The question here is which pressure gives MgSe (rock salt) a shortest interatomic distance of 2.60 Å, within 0.01 Å, and we settled it with PBE calculations in the unnamed plane-wave code. Calculations are available only at -2, -1, 0, 0.9, 2.1, 4.5, 9, 15, 22.5 and 30 GPa, so the answer is limited to these settings.

Starting at 0 GPa, we obtain 2.75 Å. The value so far is too high, and since pressure usually brings the atoms closer together, the next run moved to 2.1 GPa, which gave 2.73 Å. The last two runs, joined by a straight line, suggest roughly 15.75 GPa, and the nearest setting we could use, 15 GPa, yields 2.60 Å. That is close enough to the target, 2.60 Å, and the search stops here after three runs.